The search covers 9 crystals that contain tin. Its aim is a Fermi velocity of 5.5 ×10⁵ m/s, within 0.2 ×10⁵ m/s. Each step is one calculation with RPBE in SIESTA 5.4.2. Before these calculations, all structures were relaxed with PBEsol.

The candidates and their known mean atomic masses are listed below.

\begin{tabular}{lr}
\hline
candidate & mean atomic mass (u) \\
\hline
MnSnBiN (P3m1) & 99.2 \\
MnSnPN (P3m1) & 54.7 \\
CoCuSn2 (P-3m1) & 90.0 \\
SnS2 (fluorite) & 60.9 \\
Cu2AgSn (P-6m2) & 88.4 \\
MnSnAsN (P3m1) & 65.6 \\
MnSnSbN (P3m1) & 77.4 \\
MnNi2Sn (Heusler) & 72.8 \\
CuAuSn2 (P-3m1) & 124.5 \\
\hline
\end{tabular}

For crystals that contain tin, the mean atomic mass and the Fermi velocity tend to rise together. A higher mean atomic mass usually means a higher Fermi velocity. The search uses this pattern. For MnSnAsN, the first candidate, the Fermi velocity is 3.5 ×10⁵ m/s. The value is too low. The search moves to a higher mean atomic mass. For MnNi2Sn, with 72.8 u, the result is 4.7 ×10⁵ m/s. The last two results, joined by a straight line, suggest a mean atomic mass of about 77.6 u. Among those left, MnSnSbN (77.4 u) is closest, and it gives 4.2 ×10⁵ m/s. The result for MnSnSbN moved away from the target. This runs against the rule of thumb. So the mean atomic mass is not all that counts. The search goes on. A result that is too low calls for a higher mean atomic mass. The candidate CoCuSn2 has 90.0 u. It yields 5.4 ×10⁵ m/s. This crystal meets the target of 5.5 ×10⁵ m/s. The search ends here.